## Matching a desired longitudinal speed of sound across crystals of space group P4/mmm

Among 10 crystals of space group P4/mmm, we searched for one with a longitudinal speed of sound of 6.7 km/s, within 0.1 km/s, calculating one candidate at a time with the unnamed code at the r2SCAN level.

The previously known mean atomic masses of the candidates are collected in the following table.

| candidate | mean atomic mass (u) |
|---|---|
| Al4Ni3Ru | 48.13 |
| Al5CuRuW | 60.42 |
| Nb4CN3 | 53.21 |
| Ti2TaAl5 | 51.45 |
| Ta2RuW | 161.70 |
| Mn4Co3Ni | 56.91 |
| YAlN2 | 35.98 |
| RbKBr2 | 71.09 |
| CoRuMo2 | 87.98 |
| TaNb2Ru3 | 111.66 |

For crystals of space group P4/mmm, earlier results indicate that the longitudinal speed of sound is mostly lower where the mean atomic mass is higher. We use this to guide the choice.

1. For the first candidate, CoRuMo2, the calculation gives 6.5 km/s.
2. Being too low, this led us to a candidate with a lower mean atomic mass, namely RbKBr2 (71.09 u), for which the calculation gives 2.9 km/s.
3. Contrary to the rule of thumb, the result for RbKBr2 moved away from the target, which shows that the mean atomic mass alone does not determine the outcome. With the result below the target, we turned to YAlN2, whose mean atomic mass of 35.98 u is lower, and found 8.8 km/s.
4. On a linear estimate, the target should be met at a mean atomic mass near 48.48 u. Al4Ni3Ru, with a mean atomic mass of 48.13 u, is the nearest of the remaining crystals and gives 7.0 km/s.
5. On a linear estimate from the two most recent results, the target corresponds to a mean atomic mass near 50.16 u. The closest remaining candidate is Ti2TaAl5, at 51.45 u. Its result is 6.7 km/s.

As this value agrees with 6.7 km/s within the tolerance, this is the crystal sought, and the search ends here.